# Matching a set electron affinity within films that contain chlorine

Target: an electron affinity of 2.440 eV, give or take 0.100 eV. Candidates: 10 films that contain chlorine. Method: LDA in VASP, one crystal per run. The crystal structures were relaxed beforehand with r2SCAN, a different method from the one used here.

From earlier calculations, the band gap of each candidate is already known:

| candidate | crystal structure | film | band gap (eV) |
|---|---|---|---|
| Rb2PdCl6(111) | Fm-3m | 22.8 Å | 1.166 |
| NaAgCl2(001) | – | 11 Å, Na at the surface | 1.574 |
| KCl(110) | CsCl type | 10.6 Å | 4.133 |
| RbK2Cl3(010) | Immm | 6.4 Å | 4.709 |
| AgCl(001) | – | 11 Å, Ag at the surface | 0.862 |
| LiAgCl2(10-10) | R-3m | 8.6 Å | 1.795 |
| RbCl(001) | rock salt | 10.0 Å | 4.544 |
| Rb2TeCl6(111) | Fm-3m | 6.1 Å | 2.614 |
| CsAgCl2(001) | Cmcm | 8.3 Å | 2.556 |
| CuAgCl2(001) | – | 11 Å, Cu at the surface | 0.332 |

In earlier results for films that contain chlorine, band gap and electron affinity mostly move in opposite directions: a larger band gap, a smaller electron affinity. That tells us where to look. We start with LiAgCl2(10-10), which gives 4.334 eV. Too high, so we go to a larger band gap: KCl(110) (4.133 eV), which gives 1.653 eV. Too low. So next a crystal with a smaller band gap: Rb2TeCl6(111), whose band gap is 2.614 eV. It gives 3.732 eV. After three runs, the search ends without a match. The rule behind the search, together with the results, puts the band gap of the wanted crystal between 2.614 eV and 4.133 eV, and no candidate we have not yet tried lies in that interval. The nearest result was for KCl(110), with 1.653 eV.